Here the question is which crystal among 11 single layers reaches an electron affinity of 5.0 eV, within 0.1 eV. We calculate the electron affinity candidate by candidate with TPSS in VASP 6.6.1. The crystal structures used here had been relaxed beforehand with PBEsol.

The following table shows the band gap for each candidate, as obtained in earlier calculations.

```
candidate,band gap (eV)
BiPS3,0.8
In2S3,2.0
Hf4Se3S5,0.7
BiSbS3,1.6
As2S3,1.1
InCl,2.8
PtSnSe4,1.0
Sb2S3,1.3
WMoO4,1.2
HfSe2,0.6
Bi2S3,1.6
```

For single layers, earlier results suggest that a larger band gap mostly goes with a smaller electron affinity. This trend helps us decide which candidate to try next. As a first candidate we take BiSbS3, which gives 4.3 eV. Since we are below the target, the next candidate should have a smaller band gap. We choose As2S3, whose band gap is 1.1 eV, and get 4.3 eV. Because the value is below the target, we look for a smaller band gap and take HfSe2 (0.6 eV). Its result is 5.0 eV. With this result the search is over, because this crystal is the one being sought.